Finding the biaxial strain in the (11-20) plane that gives Al2SbP (R3m) a chosen minimum optical phonon frequency

At what biaxial strain in the (11-20) plane does the minimum optical phonon frequency of Al2SbP (R3m) reach 67.87 cm⁻¹, within 0.60 cm⁻¹? We answer this with calculations using PBEsol in VASP. Only the following settings are available for runs: -2.4, -1.6, -0.8 and 0 %.

At −1.6 %, the starting point, the result is 63.12 cm⁻¹. We are below the target and do not yet know in which direction the value rises, so a second run is made at −0.8 %. It yields 66.46 cm⁻¹. Not far enough yet. The next setting along the same direction is 0 %, and it gives 69.46 cm⁻¹. Between −0.8 % and 0 %, which are adjacent settings, the result crosses the target of 67.87 cm⁻¹. Neither of them is within the tolerance, however. Of the two, −0.8 % comes closest with 66.46 cm⁻¹. Drawing a straight line between the two results, we would expect the target at about −0.42 %.

The following table gathers each run mentioned above, arranged in the order in which it was made.

| strain (%) | min. optical phonon at Γ (cm⁻¹) |
|---|---|
| −1.6 | 63.12 |
| −0.8 | 66.46 |
| 0 | 69.46 |